For BaAl4 (I4/mmm), we looked for the pressure at which the density was 3.62 g/cm³, give or take 0.01 g/cm³. We ran PBEsol in GPAW 26.7.0 at one setting after another. We could only run calculations at 0, 1, 2 and 4 GPa, so we limited the search to these settings.

As a starting point we chose 0 GPa. The result was 3.54 g/cm³. We were too low at this stage. Since pressure raises the density, we moved to 1 GPa, on the side that should correct this. That run gave 3.60 g/cm³. Still short of the target, we kept going in the same direction to 2 GPa. The result was 3.66 g/cm³. No available setting gave a value within the tolerance. The target of 3.62 g/cm³ was between the results for 1 GPa and 2 GPa, and since these two were neighbours, there was nothing left to test between them. We recorded 1 GPa as the closest, with 3.60 g/cm³, and noted that a straight line between the two results crossed the target at about 1.3 GPa.

The following table summarizes each run described above, from the first to the last.

| pressure (GPa) | density (g/cm³) |
|---|---|
| 0 | 3.54 |
| 1 | 3.60 |
| 2 | 3.66 |